I looked for one of 9 crystals that contain aluminium with a formation energy of -0.322 eV/atom within 0.040 eV/atom, calculating the candidates one by one with PBE in CP2K 2026.2. Here are the mean nearest-neighbour distances of the candidates, as known from previous calculations:

<table>
<tr><th>candidate</th><th>mean nearest-neighbour distance (Å)</th></tr>
<tr><td>Al4GaAs5 (Imm2)</td><td>2.4874</td></tr>
<tr><td>AlCuSe2 (I-42d)</td><td>2.4394</td></tr>
<tr><td>MgZnAl4S8 (F-43m)</td><td>2.4088</td></tr>
<tr><td>ScAl2In2N5 (R3m)</td><td>2.0090</td></tr>
<tr><td>Al2Ga2Sb3As (P-4m2)</td><td>2.6370</td></tr>
<tr><td>AlIn2SbAs2 (P3m1)</td><td>2.6250</td></tr>
<tr><td>ScAlBi2 (R-3m)</td><td>3.0034</td></tr>
<tr><td>Al2In2SbP3 (Cmm2)</td><td>2.4998</td></tr>
<tr><td>Al2GaInO6 (R3)</td><td>1.9417</td></tr>
</table>

Past results for crystals that contain aluminium show the mean nearest-neighbour distance and formation energy rising together for the most part, with a larger mean nearest-neighbour distance generally meaning a higher formation energy. That shaped the order of the search.

1. The search began with Al2Ga2Sb3As, giving -0.195 eV/atom.
2. That is too high, so the next candidate had a smaller mean nearest-neighbour distance: Al2In2SbP3, at 2.4998 Å. It gave -0.333 eV/atom.

This crystal fits the target, so no further candidates needed checking.